The task is to find, among 9 crystals of four elements, one with an elastic constant C13 of 38.2 GPa within 3.0 GPa. Candidates are calculated one by one with HSE06 in VASP. The following table lists the mean nearest-neighbour distance for every candidate, taken from earlier calculations.

| candidate | structure | mean nearest-neighbour distance (Å) |
|---|---|---|
| SrMg2AsP | P3m1 | 2.735 |
| Mg2AlAgSe4 | I-42m | 2.474 |
| Sc2CuAgO4 | P-6m2 | 1.997 |
| Hf2SiGeO8 | I-4m2 | 1.750 |
| Al4SeCN2 | I-42m | 1.994 |
| GaBiSO6 | P312 | 1.777 |
| Ca2InAgSe4 | I-42m | 2.676 |
| GaBiSeO6 | P312 | 1.880 |
| InCdPS | R3m | 2.537 |

The search is guided by a trend seen in earlier results for crystals of four elements: where the mean nearest-neighbour distance is larger, the elastic constant C13 is mostly lower. The first candidate is Ca2InAgSe4, with an elastic constant C13 of 34.9 GPa. Since the value lies below the target, InCdPS is chosen next for its smaller mean nearest-neighbour distance of 2.537 Å. It yields 39.5 GPa. The result lies within the tolerance, so this crystal is the one sought. The search took two runs.